We look for the pressure at which ZnPbSe2 (R3m) has a band gap of 0.49 eV, within 0.02 eV, using PBE in SIESTA 5.4.2. Before these calculations, all structures had been relaxed with PBEsol. Only the settings 0, 1.5, 3 and 4.5 GPa are available for runs.

The search begins with a run at 0 GPa, which gives 0.65 eV. An extreme setting was used first, and the result was too high. The remaining candidates all lie on one side of it. Next is 3 GPa, with a result of 0.33 eV. A straight line through the two latest results hits the target at about 1.5 GPa. The closest setting is 1.5 GPa, with a result of 0.48 eV. This meets the target of 0.49 eV within the tolerance, so no further runs are needed. In total the search took three runs.

The runs described above are listed here in the sequence in which they were done.

| pressure (GPa) | band gap (eV) |
|---|---|
| 0 | 0.65 |
| 3 | 0.33 |
| 1.5 | 0.48 |